# Finding a target lattice parameter c among crystals of the CdI2 type

Out of 14 crystals of the CdI2 type, we want one whose lattice parameter c comes to 7.1711 Å, with a tolerance of 0.1000 Å. The lattice parameter c is computed with SevenNet-l3i5 in SevenNet, one candidate after another.

The following table gives the known mean atomic mass for each candidate.

```
candidate	mean atomic mass (u)
LiAu2	133.63
PdPt2	165.53
Co2Ru	72.98
NiPt2	149.62
Al2Co	37.63
V2C	37.96
Ir2Ru	161.84
Pt2Ru	163.74
CuPt2	151.24
AuPt2	195.71
Cu2Pt	107.39
Co2Ir	103.36
Mn2Pd	72.10
Pt2Rh	164.36
```

Earlier results for crystals of the CdI2 type show that those with a higher mean atomic mass mostly have a larger lattice parameter c. We use this to guide the choice.

1. First we calculate Ir2Ru and get 6.6809 Å.
2. Since the result is too low, the next candidate should have a higher mean atomic mass. We take AuPt2 (195.71 u) and get 7.1877 Å.

AuPt2 meets the target with 7.1877 Å, after two runs.